# Searching sheets that contain sulfur for a given electron affinity

Using r2SCAN+D3(BJ) calculations in GPAW 26.7.0, one crystal at a time, we look among 8 sheets that contain sulfur for an electron affinity of 4.48 eV, within 0.04 eV. The band gap of every candidate is already known from earlier calculations, and the values are collected in the following table.

| candidate | form | band gap (eV) |
|---|---|---|
| WS3 | single layer | 1.3 |
| GeSnS4 | 2 layers | 1.6 |
| WS2 | single layer | 2.0 |
| GeS2 | 3 layers | 1.6 |
| HfSn2S6 | 2 layers | 1.4 |
| ZnPS3 | 2 layers | 2.6 |
| Sb2S2O | single layer | 2.2 |
| Bi2Te2S | single layer | 1.2 |

For sheets that contain sulfur, earlier results indicate that band gap and electron affinity mostly run against each other. A larger band gap tends to mean a smaller value of electron affinity, and we let this steer the search.

Beginning with HfSn2S6, we find 5.57 eV. We are above the target and therefore move to a larger band gap. For Sb2S2O, at 2.2 eV, we find 3.33 eV. We are below the target and therefore move to a smaller band gap. For GeSnS4, at 1.6 eV, we find 4.50 eV. This is the crystal we were looking for, and it took three runs to find it.